For Ni2SbAs (P-6m2), the pressure giving a density of 8.71 g/cm³, to within 0.02 g/cm³, was sought through a series of calculations with PBEsol in VASP. The runs were restricted to the following settings: 0, 2, 4, 6 and 8 GPa.

The run at 0 GPa came first and gave 8.47 g/cm³.

2 GPa was tried next and gave 8.58 g/cm³. It had been chosen because the value was too low and because pressure raises the density.

The straight line through the two most recent results crossed the target near 4.4 GPa. At 4 GPa, the nearest available setting, the result was 8.70 g/cm³.

This was within the tolerance, and the search ended.